The question is at which pressure the maximum zone-centre phonon frequency without LO shift of TiS2 (rutile) reaches 432.54 cm⁻¹, within 2.00 cm⁻¹. I answered it with PBEsol calculations in the unnamed plane-wave code. Any run would have to use one of 0, 2, 4 and 6 GPa.

At 0 GPa, the first result is 402.64 cm⁻¹.

Since the first run already used a setting at the end of the range, there was nowhere to go but back. Its value had been too low. I moved to 4 GPa. That run gives 426.69 cm⁻¹.

Still short of the target, though in the right direction. At 6 GPa the result is 437.63 cm⁻¹.

Between the neighbouring settings 4 GPa and 6 GPa, the result passes through 432.54 cm⁻¹. Neither of them lands within the tolerance, though. 6 GPa comes closest, with 437.63 cm⁻¹. If the result changed linearly between them, the target would sit at roughly 5.1 GPa.